Among 11 point defects in crystals that contain nitrogen, we look for a defect formation energy of -1.3 eV, within 0.3 eV. Calculations with PET-MAD-S 1.6 in UPET 0.3.1 handle one candidate at a time.

Previous work has computed the outward shift of the neighbours for each candidate. The table collects these values.

| candidate | crystal structure | defect | mean outward shift of neighbours (Å) |
|---|---|---|---|
| Al2Ga9InN12 | Cm | Al-on-Ga antisite (site 4 of 6), cell of 24 atoms | -0.050 |
| ZrHf2CN2 | Imm2 | Zr vacancy, −1% biaxial strain in the (001) plane, cell of 29 atoms | 0.074 |
| ZrHf7C4N4 | Fmm2 | Hf vacancy (site 4 of 5), cell of 31 atoms | 0.101 |
| AlGaPN | Pmm2 | P vacancy, cell of 31 atoms | -0.239 |
| Zr2CN | R-3m | N vacancy, cell of 27 atoms | 0.066 |
| GaB5PN5 | P3m1 | N-on-P antisite, cell of 48 atoms | -0.125 |
| Zr3HfCN3 | Pmmm | Hf-on-Zr antisite (site 1 of 2), cell of 32 atoms | -0.026 |
| Cd2NF | R-3m | F vacancy, cell of 27 atoms | -0.004 |
| AlInSbN | P3m1 | Al vacancy, cell of 35 atoms | 0.054 |
| TaWN2 | P3m1 | N vacancy (next to 3 Ta and 1 W), +0.8% biaxial strain in the (0001) plane, cell of 31 atoms | 0.080 |
| Zr3HfN4 | C2/m | Hf vacancy, cell of 31 atoms | 0.125 |

In earlier results for point defects in crystals that contain nitrogen, those with a larger outward shift of the neighbours mostly had a higher defect formation energy. This rule shapes which candidate comes next. The first candidate is the N vacancy in TaWN2. Its defect formation energy comes out at 2.2 eV. The result is too high. The next pick is the Al-on-Ga antisite in Al2Ga9InN12, with a smaller outward shift of the neighbours of -0.050 Å. It returns -1.9 eV. Following a straight line through the last two points leads to an outward shift of the neighbours of about -0.031 Å. Among the remaining crystals, the Hf-on-Zr antisite in Zr3HfCN3 is closest, at -0.026 Å. It yields 0.0 eV. What the search needed was a crystal with an outward shift of the neighbours between -0.050 Å and -0.026 Å. Both the results so far and the rule guiding the search point to that range. Among the candidates not yet tried, none lies inside it. The Al-on-Ga antisite in Al2Ga9InN12 came nearest, with -1.9 eV.